I want to find, among 11 crystals that contain cadmium, one with an effective electron mass of 0.09 mₑ, within 0.01 mₑ. I compute the candidates one after another with r2SCAN+rVV10 in the unnamed code.

From earlier calculations I already have the minimum direct gap for every candidate:

```
candidate           minimum direct gap (eV)
ZnCd2S3 (Imm2)                         1.75
Zn4CdSe2S3 (R3m)                       1.82
HfCdN2 (I4_1/amd)                      2.13
Zn2Cd2SeS3 (P3m1)                      1.31
Cd5TeSe3S (Imm2)                       0.90
Zn5CdTe3Se3 (P3m1)                     0.52
ZnCdPb2O4 (I4mm)                       0.52
Be4CdSe2S3 (R3m)                       2.54
CdPbI4 (R-3m)                          2.68
MgCd4Te5 (R3m)                         1.40
CdPbO2 (P4mm)                          0.93
```

I guide the choice by a trend seen in earlier results for crystals that contain cadmium: those with a larger minimum direct gap mostly have a larger effective electron mass. I begin with HfCdN2 and obtain an effective electron mass of 0.23 mₑ. The value is above the target. I move to Zn2Cd2SeS3, whose minimum direct gap is smaller (1.31 eV), and obtain 0.16 mₑ. Since the result exceeds the target, I choose Cd5TeSe3S, with a smaller minimum direct gap of 0.90 eV. It yields 0.10 mₑ. This is the crystal sought. The search is complete.